Finding a crystal with a chosen effective electron mass among crystals that contain zirconium

The task is to find, among 11 crystals that contain zirconium, one whose effective electron mass is 0.76 mₑ to within 0.03 mₑ. Each candidate is calculated in turn with PBEsol in VASP 6.6.1.

From earlier calculations we already know the band gap of every candidate. These values are collected in the following table.

```
candidate	structure	band gap (eV)
Ca2ZrSnO6	Pm	2.63
ZrSi4GeO12	C2	4.74
ZrGeO4	Cmmm	1.34
PbZrO3	Cmcm	2.01
ZrO2	I4_1/amd	3.89
ZrHf2SiO8	P-42m	3.88
BaCaZr2O6	Imm2	3.69
ZrHf3S8	Pmm2	0.57
Zr3GeO8	Amm2	2.64
Zr2SnPbO6	Pmm2	1.53
ZrSi2GeSn2N8	Pm	1.35
```

We can be guided by a trend seen before in crystals that contain zirconium: those with a larger band gap mostly have a larger effective electron mass.

The first candidate is Ca2ZrSnO6, and its effective electron mass comes out as 0.36 mₑ. The value falls short, which points to a crystal with a larger band gap. For ZrHf2SiO8 (band gap 3.88 eV) the calculation yields 1.85 mₑ. The linear estimate from the last two results is a band gap of about 2.97 eV. We take Zr3GeO8, whose band gap of 2.64 eV is nearest, and obtain 0.74 mₑ. We have found the crystal we were looking for, which ends the search.